The aim is to find the strain along [0001] under uniaxial stress at which the isotopically pure lattice thermal conductivity at 300 K of ZnSiN2 (R-3m) reaches 10.57 W/(m K), within 0.20 W/(m K). This is determined by a series of PBEsol calculations in VASP. Calculations are available only at the following settings: 0, +0.8, +1.6 and +2.4 %.

Starting at 0 %, one obtains 12.82 W/(m K). The first run used the extreme setting, and the value it gave is too high. Only settings on one side of the range remain, so +1.6 % is tried next. It gives 11.16 W/(m K). A straight line through the last two results reaches the target at about +2.17 %. The nearest available setting, +2.4 %, gives 10.11 W/(m K). The adjacent settings +1.6 % and +2.4 % enclose the target of 10.57 W/(m K) between their results, and no further setting lies between them. Neither result is within the tolerance. The closest result is that of +2.4 %, 10.11 W/(m K), and a straight line between the two reaches the target near +2.05 %.